Which of 8 crystals of space group Pa-3 that contain oxygen has a Young's modulus of 287.90 GPa, within 6.00 GPa? To answer this, the Young's modulus is calculated with PBEsol in VASP for one candidate after another.

For each candidate, the mean nearest-neighbour distance has been calculated before. These values are collected in the table below.

```
candidate  mean nearest-neighbour distance (Å)
PbO2                                      2.20
GeO2                                      1.93
IrO2                                      2.00
HfO2                                      2.09
SnO2                                      2.09
SiO2                                      1.82
RuO2                                      1.97
TiO2                                      1.98
```

In earlier results for crystals of space group Pa-3 that contain oxygen, the mean nearest-neighbour distance and the Young's modulus mostly move in opposite directions, so that a larger mean nearest-neighbour distance tends to mean a lower Young's modulus. The candidates are picked with this in mind.

A first calculation for RuO2 gives a Young's modulus of 415.22 GPa.

That is too high. A candidate with a larger mean nearest-neighbour distance is needed, so HfO2 (2.09 Å) comes next and gives 284.14 GPa.

With 284.14 GPa, HfO2 meets the target of 287.90 GPa. This took two runs.